For Mg2Zn3O5 (I-4m2), we search for the pressure that gives a mean nearest-neighbour distance of 1.914 Å within 0.002 Å, calculating each setting with LDA in CP2K 2026.2. Keep in mind that calculations are available only at 0, 3, 6 and 12 GPa, so the answer has to be one of these settings.

We start at 0 GPa and obtain 1.960 Å. So far the result is too high. Recall that pressure usually brings the atoms closer together. Following that, we try 6 GPa next and obtain 1.935 Å. From the last two runs, a linear estimate gives roughly 11.0 GPa. The closest available choice is 12 GPa, where we find 1.913 Å. This is within the tolerance, so the search stops here.

For reference, here are all the runs in the order they were carried out.

```
pressure (GPa)  mean nearest-neighbour distance (Å)
0                                             1.960
6                                             1.935
12                                            1.913
```